## Finding the biaxial strain in the (0001) plane that gives MgCdSiGeO6 (R3) its wanted minimum direct gap

For MgCdSiGeO6 (R3), we search for the biaxial strain in the (0001) plane that yields a minimum direct gap of 2.549 eV within 0.020 eV, running PBE calculations in VASP 6.6.1. Runs are available at 0, +0.75, +1.5 and +2.25 % and at no other settings.

The first run, at 0 %, gives 2.873 eV.

With the first run at the edge of the range and its value too high, every remaining candidate lies on one side. The search turns to +1.5 % and obtains 2.670 eV.

A linear estimate places the target at about +2.39 %. Taking the nearest available setting, +2.25 %, we obtain 2.556 eV.

This meets the target of 2.549 eV within the tolerance, so no further runs are needed.